We want to find the strain along [010] under uniaxial stress at which PtRu3 (Pmm2) has a density of 14.468 g/cm³, give or take 0.008 g/cm³. To get there we run PET-OMat-S calculations in UPET 0.3.1. Keep in mind that runs are possible only at -0.8, 0, +0.8 and +1.6 %, and at no other setting.

At 0 %, our first calculation comes out at 14.565 g/cm³.
The value so far is too high. We know that stretching a crystal usually lowers its density, so the next setting should be on the side this points to. That is +1.6 %, and it gives 14.464 g/cm³.
That is within the tolerance of the target, so the search ends here.